Picking one of the films that contain cadmium by its maximum atomic spin moment

Which of 12 films that contain cadmium has a maximum atomic spin moment of 3.2 μB, within 0.1 μB? To find out, we calculate the maximum atomic spin moment for one candidate after another with PBEsol in GPAW 26.7.0. From previous calculations we already know the density of states near the Fermi level of each candidate. These values are listed here.

| candidate | crystal structure | film | DOS within 0.2 eV of the Fermi level (states/eV per atom) |
|---|---|---|---|
| CdCu2O3(001) | – | 7 Å, Cu at the surface | 0.83 |
| MnAlCdCu(110) | P4mm | 8.0 Å | 0.56 |
| Mn2CdO3(001) | – | 7 Å, Mn at the surface | 0.08 |
| CdCoTe2(11-20) | R3m | 6.4 Å | 1.01 |
| CrCdSe2(11-20) | R3m | 6.2 Å | 0.38 |
| Mn3Cd2S5(001) | – | 12 Å, Cd at the surface | 0.43 |
| MnCdTe2(11-20) | P-3m1 | 6.2 Å | 0.43 |
| Mn3Cd2Te5(110) | – | 10 Å, Cd at the surface | 0.55 |
| MnCdSeS(11-20) | R3m | 5.7 Å | 0.38 |
| Mn2CdSi(110) | P4/mmm | 7.7 Å | 0.73 |
| MnCdCoSi(110) | P4mm | 7.8 Å | 0.68 |
| CrCdTe2(010) | R3m | 8.9 Å | 0.31 |

For films that contain cadmium, earlier results suggest that the density of states near the Fermi level and the maximum atomic spin moment mostly move in opposite directions, so those with a higher density of states near the Fermi level tend to have a smaller maximum atomic spin moment. This guides the choice.

For Mn2CdSi(110), the first candidate, the calculation yields 2.7 μB. Below target. The next choice is MnAlCdCu(110), with a lower density of states near the Fermi level of 0.56 states/eV per atom. Its result is 3.2 μB. With this result the search is complete, as this crystal is the one we set out to find.